## Search over biaxial strain in the (001) plane for a target volume per atom in MnAgO2 (Cmcm)

Using VASP 6.6.1 with PBEsol, we look for the biaxial strain in the (001) plane at which the volume per atom of MnAgO2 (Cmcm) comes to 12.72 Å³, to within 0.03 Å³. Sampling is restricted to 0, +1, +2 and +3 %, with nothing in between.

At 0 %, the first run gives 12.20 Å³.

The value so far is too low. Since stretching a crystal usually gives it more volume, the next run moves to +2 %, which gives 12.55 Å³.

Following a straight line through the last two runs leads to about +3.0 %. At +3 %, nearest to that, the result is 12.73 Å³.

The target of 12.72 Å³ is met within the tolerance, and the search is complete after three runs.